The question was at which biaxial strain in the (001) plane AlB2PN2 (Imm2) would have a density of 2.423 g/cm³, to within 0.007 g/cm³. Calculations with PBEsol in the unnamed code were used to answer it. The only settings at which runs could be carried out were -3.6, -2.4, -1.2 and 0 %.

At 0 %, the first calculation gave 2.277 g/cm³. At this point the value was too low. From physics, stretching a crystal usually lowers its density. Following this, -2.4 % was run next and gave 2.372 g/cm³.

A linear estimate from the last two runs put the target at about -3.7 %. The closest setting available was -3.6 %, and the run there gave 2.421 g/cm³. This was within the tolerance of the target, so the search ended.

Every calculation mentioned so far is shown in the table below, listed in the order in which it was run.

```
strain (%)  density (g/cm³)
0                     2.277
-2.4                  2.372
-3.6                  2.421
```